Using PBEsol in GPAW, we search for the biaxial strain in the (010) plane at which GaFe4Os2Sn (Amm2) has a maximum atomic spin moment of 2.186 μB, to within 0.010 μB. Calculations are available only at -2.4, -1.2, 0, +1.2 and +2.4 %.

At 0 %, the first calculation yields 2.209 μB. Since the result exceeds the target and the direction of change is not yet known, a second run follows at -2.4 %, yielding 2.112 μB. The target falls between the values at -2.4 % and 0 %. A run at the intermediate setting -1.2 % gives 2.161 μB. Neither -1.2 % nor 0 % reaches 2.186 μB within the tolerance, although the two neighbouring settings bracket it. A linear fit through both results gives about -0.6 %. The best available setting is 0 %, with 2.209 μB.